This section searches for the pressure that gives TiIr3O8 (C2/m) a density of 10.05 g/cm³, within 0.02 g/cm³, using PET-OMAD-S in UPET 0.3.1. Calculations are available only at the following settings: 0, 2.5, 5 and 10 GPa.

The search begins with a run at 0 GPa, which gives 9.88 g/cm³. So far the result is too low, and pressure raises the density. The search therefore moves to 5 GPa, on the side that corrects this, and obtains 10.06 g/cm³.

With that, the target is reached within the tolerance and the workflow stops. An interpolation between the runs puts the exact value of 10.05 g/cm³ at about 4.72 GPa.